Finding the strain along [001] under uniaxial stress that gives AlGa2InP4 (P-4m2) a chosen minimum direct gap

This entry seeks the strain along [001] under uniaxial stress at which AlGa2InP4 (P-4m2) has a minimum direct gap of 1.45 eV. A deviation of 0.01 eV is accepted. The runs use PBE in PySCF 2.15.1. These calculations start from structures relaxed with PBEsol. The permitted settings are 0, +1.5, +3 and +4.5 %. Runs at other settings are not possible.

The search starts at +3 %. The value there is 1.38 eV. The value is too low. One run gives no direction. The second run, at +1.5 %, yields 1.42 eV. Drawing a straight line through the last two results gives about +0.4 %. The closest setting available is 0 %. It yields 1.45 eV. The result matches the target of 1.45 eV within the tolerance. The search stops after three runs.

The table below lists all runs in the order in which they were made.

```
strain (%)	minimum direct gap (eV)
3	1.38
1.5	1.42
0	1.45
```